## Finding the number of layers that gives SnO (Pmn2_1) a wanted minimum direct gap

Question: at what number of layers is the minimum direct gap of SnO (Pmn2_1) equal to 2.88 eV, within 0.04 eV? Method: rVV10 calculations with Quantum ESPRESSO. Only the settings 1, 2, 3 and 4 layers are available for runs.

Start with 2 layers: the result is 2.45 eV. This is below the target, but one point does not give a direction. A second run at 1 layer gives 2.87 eV. The result is within the tolerance, so no more runs are needed. The search took two runs.